**Selecting from crystals that contain calcium by mean nearest-neighbour distance**

This section identifies which of 10 crystals that contain calcium has a mean nearest-neighbour distance of 2.8921 Å, within 0.0300 Å. We calculated candidates one by one with SevenNet-0+D3(BJ) in SevenNet 0.13.0. For each candidate, the table gives the known mean atomic mass.

| candidate | mean atomic mass (u) |
|---|---|
| CaBr2 (rutile) | 66.6 |
| Ca4BiSbO (I4mm) | 72.4 |
| CaSc2ZrO6 (P4/mmm) | 31.7 |
| CaZnCl4 (P2/m) | 41.2 |
| CaSn2PbO6 (P4/mmm) | 58.1 |
| Ca6SiGeO2 (P4/mmm) | 37.3 |
| Ba4CaO5 (I4/mmm) | 66.9 |
| CaBr2 (Pnnm) | 66.6 |
| Ca12Si3GeO4 (Pmm2) | 35.1 |
| SrCaZr2O6 (Imm2) | 40.6 |

Earlier results for crystals that contain calcium show that those with a higher mean atomic mass mostly have a larger mean nearest-neighbour distance. We used this to guide the choice.

For Ca6SiGeO2, the first candidate, the mean nearest-neighbour distance is 2.5239 Å.

To raise the result, we chose CaBr2 (rutile), whose mean atomic mass is higher (66.6 u). This gives 2.8837 Å.

It is therefore the crystal we were looking for. The search took two runs.